# The biaxial strain in the (100) plane that gives WSi2 (I4/mmm) a chosen density

For WSi2 (I4/mmm), the density depends on biaxial strain in the (100) plane. The aim is a value of 9.85 g/cm³, within 0.01 g/cm³. The calculations are done with revPBE in SIESTA 5.4.2. The settings at which a calculation may be performed are restricted to -1.5, -1, -0.5 and 0 %.

The first result is 9.63 g/cm³. It comes from the run at 0 %.

So far the result was too low. It is known that stretching a crystal usually lowers its density. That pointed to -0.5 % as the next setting. The run gave 9.71 g/cm³.

A straight line through the last two runs reaches the target at about -1.37 %. The nearest available setting is -1.5 %. It gives 9.85 g/cm³.

This is within the tolerance. The search ends here.